We look for the strain along [001] under uniaxial stress that brings the transverse strain of In4AsN3 (P-43m) to 0.55 % (tolerance 0.06 %), using PBE in VASP 6.6.1. Runs are possible only at -1.5, -0.75, +0.75 and +1.5 %.

At -0.75 %, the first result is 0.29 %.

Because a crystal that is stretched in one direction usually shrinks across it, a value that is too low calls for a step toward -1.5 %. That run yields 0.58 %. The value falls within the tolerance. No further run is needed.